The task is to find a share of B replaced by In for BN (zinc blende). At that share of B replaced by In, the mean nearest-neighbour distance should be 1.5578 Å, within 0.0300 Å. Calculations with PBEsol in VASP 6.6.1 answer this. The settings at which a calculation may be performed are restricted to 0, 25, 50, 75 and 100 %.

A first calculation at 100 % gives 2.1603 Å. The first run used a setting at one end of the range. Its result was too high. Only settings on one side remain. The next run uses 75 %. It gives 1.8290 Å. Draw a straight line through the last two results. It meets the target near 55 %. The closest setting is 50 %, which gives 1.7761 Å. The last step went the right way but not far enough. So the next run is further on, at 0 %. It gives 1.5621 Å. The value is close enough to the target. No further runs are needed.